For Al2AsP (R3m), find the pressure at which the volume per atom comes to 20.66 Å³ within 0.09 Å³. Each run is a calculation with PBEsol in VASP. At settings other than 0, 2, 4 and 8 GPa, no runs are possible.

Run one is made at 8 GPa and gives 19.90 Å³.

The value so far is too low. Since pressure lowers the volume per atom, the next setting is 4 GPa, which gives 20.69 Å³.

The search therefore ends here, after two runs, with a result close enough to 20.66 Å³.